## A computational search of sheets that contain nitrogen for a specified density of states near the Fermi level

Among 13 sheets that contain nitrogen, the aim is a density of states near the Fermi level of 0.56 states/eV per atom (tolerance 0.02 states/eV per atom). Candidates are calculated one by one using PBE+D3(BJ) in VASP.

Previous calculations provide the following values of mean nearest-neighbour distance for the candidates:

\begin{tabular}{lrr}
\hline
candidate & form & mean nearest-neighbour distance (Å) \\
\hline
NbIN & single layer & 2.3514 \\
TaIN & 2 layers & 2.3579 \\
HfPbPN & 3 layers & 2.4360 \\
InPN2 & 2 layers & 1.8095 \\
NbBrN & parallel, Br over N & 2.2790 \\
NiBBiN & 2 layers & 1.8858 \\
Y2BBr2N & 2 layers & 2.1912 \\
MgSe3N & 2 layers & 2.0479 \\
NbWI2N2 & 2 layers & 2.3094 \\
Bi3N4 & parallel, N over Bi & 2.3226 \\
NbWN2Cl2 & 2 layers & 2.1844 \\
ZrTiTe2N & single layer & 2.4779 \\
VSbN2Cl2 & single layer & 2.2435 \\
\hline
\end{tabular}

Prior data on sheets that contain nitrogen link a larger mean nearest-neighbour distance with a higher density of states near the Fermi level in most cases. This relation directs the search.

The first candidate is MgSe3N, with a density of states near the Fermi level of 0.19 states/eV per atom.

To raise the result, the search moves to a larger mean nearest-neighbour distance with Bi3N4 (2.3226 Å), which gives 0.57 states/eV per atom.

After two runs, Bi3N4 satisfies the target with a value of 0.57 states/eV per atom.